# Adjusting strain along [110] under uniaxial stress to reach a chosen transverse strain in BP (zinc blende)

At which strain along [110] under uniaxial stress does the transverse strain of BP (zinc blende) come to -0.098 %, within 0.020 %? Calculations with r2SCAN, run in the unnamed plane-wave code, are used to settle this. The available settings are -2, -1, +1 and +2 %, and runs at any other setting are not possible.

The search begins at -1 %, where the calculation gives 0.105 %.

The value obtained so far is too high. Because a crystal that is stretched in one direction usually shrinks across it, the search moves to +1 %, which gives -0.106 %. This meets the target within the allowed tolerance, and the search ends with two runs in total.